## Finding a crystal with the wanted minimum direct gap among crystals that contain magnesium

The question is which of 15 crystals that contain magnesium has a minimum direct gap of 3.7 eV, within 0.1 eV. I calculated candidates one at a time using G0W0@PBE in VASP. All structures come from an earlier relaxation with PBEsol. For each candidate the mean atomic mass is already known and given here.

| candidate | structure | mean atomic mass (u) |
|---|---|---|
| SrMg2Bi2 | P-3m1 | 110.8 |
| Mg3CdO4 | Pm-3m | 31.2 |
| CaMg2BiP | P3m1 | 65.7 |
| LiMgBi | half-Heusler | 80.1 |
| CsKMgSe2 | P-4m2 | 70.9 |
| MgCdHgS3 | P3m1 | 72.2 |
| LiMgAs | half-Heusler | 35.4 |
| Mg4TeS3 | P3m1 | 40.1 |
| MgZrB2O6 | R-3 | 23.3 |
| MgZnHgS3 | P3m1 | 64.4 |
| MgZnO2 | Pmmn | 30.4 |
| MgSe | wurtzite | 51.6 |
| MgZnTeSe | P3m1 | 74.1 |
| LiMgSb | half-Heusler | 51.0 |
| LiMgN | half-Heusler | 15.1 |

Among crystals that contain magnesium, a higher mean atomic mass has mostly gone with a smaller minimum direct gap in earlier results, so I let that guide which candidate to try.

I began with LiMgSb and got 2.6 eV. Since the result is below the target, I picked LiMgAs, with a lower mean atomic mass of 35.4 u. Its result is 2.7 eV. To bring the value up I chose LiMgN, with a lower mean atomic mass (15.1 u). It gives 3.7 eV. This crystal is the match, and the search is finished after three runs.